The strain along [110] under uniaxial stress that gives ScAlIn2N4 (P4mm) a chosen mean nearest-neighbour distance

At which strain along [110] under uniaxial stress does the mean nearest-neighbour distance of ScAlIn2N4 (P4mm) come to 2.107 Å, within 0.001 Å? Calculations with PET-OMAD-S in UPET answer this. Only the settings 0, +0.8, +1.6 and +2.4 % are available for this search.

The search begins at 0 %, which yields 2.113 Å. The first result, from a setting at the end of the range, lies above the target. The remaining settings all lie on one side, and the search picks +0.8 % from them. This run returns 2.110 Å. The last two runs, joined by a straight line, point to about +1.60 %. The search takes +1.6 %, the nearest available, and obtains 2.107 Å. With this result inside the tolerance, the search concludes after three runs.